For Al5GaAs6 (Cm), the question is at which share of Al replaced by B the lattice parameter a reaches 14.773 Å, within 0.100 Å. Calculations with PBE in GPAW 26.7.0 answer it one run at a time. The calculations can only be carried out at a fixed set of settings, namely 0, 20, 60, 80 and 100 %.

We begin at 100 %, which gives 13.142 Å. The first run already used a setting at one end of the available range, and its result came out too low. That leaves only settings on one side to try, so the next run uses 60 %. It gives 14.109 Å. A straight line through the last two runs reaches the target at about 33 %. The nearest available setting is 20 %, which gives 14.747 Å. That result lies within the tolerance, and the search ends here, after three runs.

Here are the same runs again, set out in a table in the sequence in which they were done.

| share replaced (%) | a (Å) |
|---|---|
| 100 | 13.142 |
| 60 | 14.109 |
| 20 | 14.747 |